Finding the pressure that gives Na3Sb (P6_3/mmc) a set lattice parameter c

The question is which pressure brings the lattice parameter c of Na3Sb (P6_3/mmc) to 8.696 Å, within 0.040 Å. Each run uses r2SCAN in VASP. Only the settings 0, 2, 4, 6 and 8 GPa are available for runs.

The first run, at 0 GPa, gives 9.475 Å. The current value is too high. As pressure usually shortens the lattice parameters, the search steps to 4 GPa and obtains 8.998 Å.

A linear estimate from the last two runs puts the target near 6.5 GPa. The closest setting, 6 GPa, yields 8.831 Å. On a straight line through the last two points, the target lies at about 7.6 GPa. A run at the nearest setting, 8 GPa, gives 8.690 Å. This is within tolerance of the target, 8.696 Å, and the search ends after four runs.

Every run described, listed in order:

```
pressure (GPa)  c (Å)
0               9.475
4               8.998
6               8.831
8               8.690
```